The question is which strain along [111] under uniaxial stress brings the volume per atom of BP (zinc blende) to 11.717 Å³, within 0.010 Å³. Each run uses r2SCAN in VASP. The search is limited to runs at -0.75, 0, +0.75 and +1.5 %.

Starting at 0 % gives 11.636 Å³. It is known that stretching a crystal usually gives it more volume. With the current value too low, the next setting is +0.75 %, giving 11.712 Å³. That is close enough to 11.717 Å³, within tolerance, so no further run is made.